# On the thickness of a hydrogen-capped film with (10-10) faces needed for a given ionisation energy in SiC (wurtzite)

Calculations with PBEsol in CP2K 2026.2 are used to find at which thickness of a hydrogen-capped film with (10-10) faces the ionisation energy of SiC (wurtzite) comes to 5.066 eV, within 0.006 eV. The crystal structures had been relaxed with LDA before these calculations. Runs could be performed at 5.3, 8, 10.6 and 13.3 Å and at no other settings.

To begin with, a run at 8 Å gives 4.986 eV. With the result too low and no direction yet known, a second run is made at 5.3 Å, giving 5.068 eV. That result is within the tolerance, and no further runs were needed.